Our aim is to find the share of O replaced by P at which ZrHfTi2O8 (Cmm2) has a gap between filled and empty levels of −0.03 eV, within 0.10 eV. To this end we carry out a series of PBEsol calculations in Quantum ESPRESSO. In answering this, we are restricted to the settings at which a run can be made, namely 0, 3.12, 6.25 and 12.5 %.

Starting at 0 %, we obtain 2.34 eV. The first run was made at one end of the range of settings, and its value came out too high. Only settings on one side of it are left to try, so we turn next to 3.12 %, which gives 0.55 eV. That step moved the right way yet fell short, so the next run is at 12.5 %, further along, and it yields 0.00 eV. The result therefore lies close enough to the target of −0.03 eV, and we stop after three runs.